The goal is a mean nearest-neighbour distance of 2.1829 Å for Ba2TiSnO6 (P4/mmm), within 0.0009 Å. We change the biaxial strain in the (110) plane and calculate the mean nearest-neighbour distance with CHGNet 0.3.0, using the chgnet package. The available settings are -1, -0.5, 0, +0.5 and +1 %. No other values can be used.

At +1 %, the first run gives 2.2007 Å. The current value is too high. Because stretching a crystal usually moves its atoms apart, the next setting is 0 %. This run gives 2.1919 Å. A straight line through the last two runs reaches the target at about −1.02 %. The nearest available setting is −1 %. It gives 2.1830 Å. This is close enough to 2.1829 Å. We stop after three runs.